# Finding the pressure at which TiN (rock salt) reaches a chosen density

For TiN (rock salt), the task is to find the pressure at which the density comes to 5.864 g/cm³, give or take 0.010 g/cm³. The runs were done with LDA in CP2K. Keep in mind that we can only run the calculations at 0, 3, 6, 9 and 12 GPa, so the answer has to be one of those settings.

Starting at 0 GPa, the value is 5.660 g/cm³. The current result is too low, and pressure raises the density. Putting those two together, the next setting to try was 3 GPa. It gave 5.712 g/cm³. The last two points, joined by a straight line, hit the target at about 11.8 GPa. The nearest setting to that is 12 GPa, which comes out at 5.859 g/cm³. That is close enough to 5.864 g/cm³, so no further runs were needed.